### Matching a wanted estimated Vickers hardness within crystals of space group R3m that contain phosphorus

PBEsol calculations in VASP, one candidate at a time, are used to find which of 12 crystals of space group R3m that contain phosphorus has an estimated Vickers hardness of 6.31 GPa to within 0.20 GPa.

Known bulk moduli of the candidates, from earlier calculations:

| candidate | bulk modulus (GPa) |
|---|---|
| Al5Sb3P2 | 62.56 |
| AlIn4P5 | 70.07 |
| Al2AsP | 79.21 |
| Ga5As4P | 72.34 |
| Al2In3As3P2 | 66.18 |
| In4Sb2AsP | 49.45 |
| GaBAsP | 102.71 |
| Al4AsP3 | 82.96 |
| InBAsP | 82.03 |
| AlBP2 | 107.97 |
| AlGa4As2P3 | 78.77 |
| AlGa2In2P5 | 76.17 |

The choice of candidates follows a trend seen earlier for crystals of space group R3m that contain phosphorus. Those with a higher bulk modulus mostly have a higher estimated Vickers hardness. First candidate: InBAsP, estimated Vickers hardness 6.84 GPa. The result is too high. Moving to a lower bulk modulus, Al2AsP at 79.21 GPa gives 6.42 GPa. This crystal matches the target within the tolerance, which ends the search after two runs.